Crystals with the zinc-blende structure: identification of a crystal with a specified maximum zone-centre phonon frequency without LO shift

Calculations with PET-OMAD-S in UPET 0.3.1 were performed for one candidate at a time, to identify which of 11 crystals with the zinc-blende structure has a maximum zone-centre phonon frequency without LO shift of 346.7 cm⁻¹ within 20.0 cm⁻¹.

Earlier calculations give the following values of the mean nearest-neighbour distance for the candidates.

\begin{tabular}{lr}
\hline
candidate & mean nearest-neighbour distance (Å) \\
\hline
InSb & 2.8219 \\
BeSe & 2.2219 \\
GaN & 1.9482 \\
GaP & 2.3548 \\
CdS & 2.5236 \\
BSb & 2.2617 \\
AlSb & 2.6653 \\
GaSb & 2.6457 \\
AlN & 1.8962 \\
TaC & 2.0751 \\
GeSn & 2.6458 \\
\hline
\end{tabular}

For crystals with the zinc-blende structure, earlier results indicate that the maximum zone-centre phonon frequency without LO shift tends to be lower when the mean nearest-neighbour distance is larger. This was used to select the next candidate.

First, AlSb was calculated. The result is 309.3 cm⁻¹.

The value lies below the target. GaSb, whose mean nearest-neighbour distance is smaller at 2.6457 Å, was calculated next and gives 214.2 cm⁻¹.

Against the rule of thumb, GaSb lies further from the target. Other factors than the mean nearest-neighbour distance evidently matter. The search continues. Since the value falls short of the target, GaP was taken next because of its smaller mean nearest-neighbour distance of 2.3548 Å. The result is 347.6 cm⁻¹.

With this result within the tolerance, the search is complete. It required three runs.